# Solution: the thickness of a film with (11-20) faces needed for a given band gap of BeCdTeSe (P3m1)

At which thickness of a film with (11-20) faces does the band gap of BeCdTeSe (P3m1) reach 3.08 eV, within 0.02 eV? Calculations with PBE0@PBE in GPAW 26.7.0 answer this. The geometry of each crystal was taken from a previous relaxation with PBE. Only the settings 6.2, 8.3, 10.4 and 12.5 Å are available for the runs, so the answer has to be one of these.

The search begins with a run at 12.5 Å, which gives 2.99 eV. Next comes 10.4 Å, which gives 3.09 eV. It is chosen because the first run, made at the extreme setting, gave a value that was too low, so only settings on the opposite side are left to try. The search is therefore complete after two runs, with the result within the tolerance.